### Search for the strain along [11-20] under uniaxial stress that gives SiC (R3m) the wanted uniaxial stress

For SiC (R3m), the strain along [11-20] under uniaxial stress was sought at which the calculated uniaxial stress equals −14.7 GPa within 1.0 GPa. All runs used PBEsol in VASP 6.6.1. At -3, -1.5, +1.5 and +3 %, and at no other setting, runs could be performed.

Starting at +3 %, the calculation yields 12.9 GPa. The value obtained so far is too high. Since more stretching needs more tensile stress, the next run uses −1.5 %, which gives −7.2 GPa. The linear estimate based on the last two runs is about −3.2 %. Running at the nearest available setting, −3 %, yields −15.0 GPa. The result meets the target of −14.7 GPa within the tolerance, which ends the search.